The question is at which pressure the lattice parameter a of NiSi2 (fluorite) reaches 5.212 Å, within 0.009 Å. Calculations with PBEsol in the unnamed code answer it. Calculations are available only at 0, 5, 10, 15 and 20 GPa, so the answer must be chosen from these settings.

At 10 GPa, the starting point, the result is 5.292 Å. It is known that pressure usually shortens the lattice parameters. The present value is too high, so the search moves to 15 GPa and obtains 5.251 Å. A straight line through the two latest results gives about 19.8 GPa for the target. The nearest available setting, 20 GPa, yields 5.214 Å. With this result inside the tolerance, the search stops.